### Tuning the density of NaLiTa2O6 (R3) through the share of Ta replaced by Nb

The aim is to find the share of Ta replaced by Nb that brings the density of NaLiTa2O6 (R3) to 5.908 g/cm³ within 0.100 g/cm³. We calculate this with PBEsol in VASP. We compute this quantity only at 0, 25, 50, 75 and 100 %.

At 25 %, the calculation yields 6.511 g/cm³. Being too high, this result needs a second run to indicate the direction. At 0 %, we obtain 7.150 g/cm³.

A linear estimate from the last two runs puts the target near 49 %, so we run at 50 %, the closest available setting, and obtain 5.869 g/cm³. The result meets the tolerance, and no further runs are needed.